Finding the biaxial strain in the (001) plane at which SiO2 (P4_12_12) reaches a target band gap

The aim is to find the biaxial strain in the (001) plane at which SiO2 (P4_12_12) has a band gap of 7.268 eV, to within 0.009 eV. The runs use HSE06@PBE in GPAW. Relaxation of the structures was done separately, with PBE. Keep in mind that runs are restricted to -1.2, 0, +1.2 and +2.4 %.

The search begins at -1.2 %, with a result of 7.385 eV.

Too high on the first run, at the edge of the range. Only one direction is left to search. With 0 %, the result is 7.326 eV.

A straight line through the last two runs reaches the target at about +1.2 %. The nearest available setting is +1.2 %, which gives 7.265 eV.

That is within the tolerance, so the search stops here.